Here I look among 15 films that contain sulfur for one with an electron affinity of 4.812 eV within 0.100 eV, calculating each candidate in turn with r2SCAN in VASP 6.6.1.

From earlier calculations, the candidates have the following band gaps.

```
candidate       crystal structure    film  band gap (eV)
Tl3AsSe2S(010)                 Cm  14.4 Å           1.34
Cd2HgS3(11-20)               P3m1   8.3 Å           1.65
CdBiS2Br(100)                C2/m  13.3 Å           1.17
NaYS2(11-20)                 R-3m   4.0 Å           3.58
Cd3Se2S(100)                 Imm2   6.5 Å           1.96
CdHg4S5(100)                 Imm2   6.2 Å           1.30
Na4SeS(101)                P4/mmm   3.8 Å           2.73
InAgS2(110)                 I-42d   6.3 Å           1.90
Sn2Pb3S5(010)                C2/m  11.7 Å           1.51
In3BiS6(010)               P2_1/m   5.8 Å           0.90
HfTiS4(010)                  Cmmm   8.4 Å           0.67
Cd2SeS(100)                Pmn2_1   6.3 Å           2.01
KSbS2(001)                   C2/c  11.7 Å           1.65
NaHS(001)                  P2_1/m  11.6 Å           3.98
ZnHgSeS(11-20)               P3m1   6.1 Å           1.99
```

Earlier results for films that contain sulfur show that those with a larger band gap mostly have a smaller electron affinity. I use this to choose the next candidate.

First I calculate InAgS2(110): 4.181 eV.

The result is below the target. Next I try Sn2Pb3S5(010), whose band gap is smaller (1.51 eV), and obtain 2.990 eV.

The result for Sn2Pb3S5(010) moved away from the target, against the rule of thumb. So the band gap is not all that counts, and I continue the search. Since that falls short, I pick HfTiS4(010), with the smaller band gap of 0.67 eV. Its result is 5.886 eV.

The straight line through the last two results crosses the target at a band gap of about 0.98 eV. I therefore calculate In3BiS6(010) (0.90 eV), which gives 4.824 eV.

This is the crystal I was looking for, found after four runs.